I looked for the pressure that gives ZnO (wurtzite) a density of 5.88 g/cm³, allowing 0.01 g/cm³ either way. The calculations use PBEsol in Quantum ESPRESSO. The available runs cover 0, 2, 4, 6 and 8 GPa and nothing in between.

I start at 0 GPa and get 5.73 g/cm³.

With the value too low, I used what is known from physics: pressure raises the density. That pointed me to 4 GPa, and the run gave 5.88 g/cm³.

That is within the tolerance, so I ended the search here after two runs.